Among 14 crystals that contain cadmium, we search for one with a minimum direct gap of 2.287 eV within 0.050 eV, calculating each candidate separately with MS2 in GPAW. Before these calculations, all structures were relaxed with a different method, PBE. We start from the mean atomic mass, which is known for all candidates:

```
candidate    structure  mean atomic mass (u)
ZnCdSeS           Pmm2                    72
ZnCd3S4           P3m1                    66
MgZnCdS3          P3m1                    50
BaCd2P2          P-3m1                    85
MgCd2SeS2         P3m1                    65
ZnCd3Se4          P3m1                    90
Mg3Zn2CdSe6       P3m1                    66
ZnCdSeS           P3m1                    72
ZnCd2SeS2         P3m1                    72
MgCdSn2O6           R3                    47
Mg3Zn2CdS6        P3m1                    42
Mg3Zn2CdTe6       P3m1                    90
ZnCd2S3           P3m1                    64
Cd2TeSe           P3m1                   108
```

For crystals that contain cadmium, a higher mean atomic mass mostly goes with a smaller minimum direct gap, as earlier results show. We use this to choose.

A first calculation on BaCd2P2 returns 0.991 eV.

Too low, then. Next is Mg3Zn2CdS6, whose mean atomic mass of 42 u is lower, and it yields 2.299 eV.

With this crystal the search ends after two runs.